Which of the crystals that contain strontium has the wanted band gap

This search covers 11 crystals that contain strontium. The target band gap is 2.89 eV, with a tolerance of 0.20 eV. One candidate at a time is calculated with PBEsol, using VASP.

Earlier calculations give the volume per atom of each candidate. The table lists them.

| candidate | structure | volume per atom (Å³) |
|---|---|---|
| SrTe | WC type | 36.63 |
| NaSrCl3 | Pna2_1 | 26.51 |
| Sr2BiSb2 | Immm | 32.41 |
| SrTe | rock salt | 36.18 |
| SrZrO3 | cubic perovskite | 14.11 |
| Rb3Sr | Cu3Au type | 75.44 |
| SrO | NiAs type | 16.93 |
| SrTlF3 | cubic perovskite | 20.66 |
| Sr2PbSe3 | Cmmm | 33.03 |
| SrO | rock salt | 16.90 |
| SrCl2 | fluorite | 27.60 |

Among crystals that contain strontium, a larger volume per atom mostly goes with a smaller band gap. Earlier results show this. We use it to choose the next candidate.

We start with SrZrO3. The calculation gives 3.29 eV.

The value lies above the target. So the next candidate should have a larger volume per atom. We take SrO (NiAs type), whose volume per atom is 16.93 Å³. The result is 2.99 eV.

The value meets the target of 2.89 eV. The search ends with this crystal.